At which biaxial strain in the (0001) plane does the mean nearest-neighbour distance of Nb2BiSbS4 (P-3m1) reach 2.573 Å, within 0.001 Å? PBE calculations in VASP 6.6.1 answer this. Calculations are limited to the settings -1, -0.5, 0, +0.5 and +1 %.

At +1 %, the first result is 2.575 Å. The current result is too high. Because stretching a crystal usually moves its atoms apart, the step goes to 0 %. It gives 2.569 Å.

A linear estimate based on the last two runs gives about +0.67 %. The closest setting available is +0.5 %, with 2.572 Å. The result is close enough to 2.573 Å, and the search ends here.